Looking through crystals that contain indium for a given Young's modulus

The question is which of 9 crystals that contain indium has a Young's modulus of 112.7 GPa, within 2.0 GPa. I calculated the Young's modulus for one candidate at a time, with PET-OMat-S+D3(BJ) in UPET. I looked up the mean nearest-neighbour distance for each candidate in earlier calculations. The table below lists them.

```
candidate    structure  mean nearest-neighbour distance (Å)
GaIn2Sb3        Cmc2_1                                 2.72
Al2Ga5InP8          Cm                                 2.37
Ga3InSb4         P-4m2                                 2.68
GaIn3Sb3As        Aem2                                 2.65
Ga4In3As7          R3m                                 2.50
Al3In3As5P        P3m1                                 2.49
Al2Ga5InSb8         Cm                                 2.67
Al2GaInN4       P4/mmm                                 2.04
InBSbP            P3m1                                 2.19
```

I went by a trend seen in earlier results for crystals that contain indium. Those with a larger mean nearest-neighbour distance mostly have a lower Young's modulus. I started with Ga4In3As7, which gives 75.1 GPa. That is too low. So the next candidate has a smaller mean nearest-neighbour distance: Al2Ga5InP8, at 2.37 Å. It gives 113.6 GPa. That matches the target of 112.7 GPa. The search ends with this crystal, after two runs.